The target is a lattice parameter a of 3.8847 Å for CoNi3SiGe (P3m1), with a tolerance of 0.0020 Å. The setting varied is the pressure. Each run uses PBEsol in VASP. Calculations are available only at 0, 3, 6 and 9 GPa.

At 0 GPa, the first run gives 3.9008 Å. A result that is too high calls for a change of setting. The change is chosen because pressure usually shortens the lattice parameters. 6 GPa is taken next. It yields 3.8712 Å. The straight line through the last two points gives 3.3 GPa. The nearest possible setting is 3 GPa. There the value is 3.8856 Å. The tolerance is met. The search took three runs in total.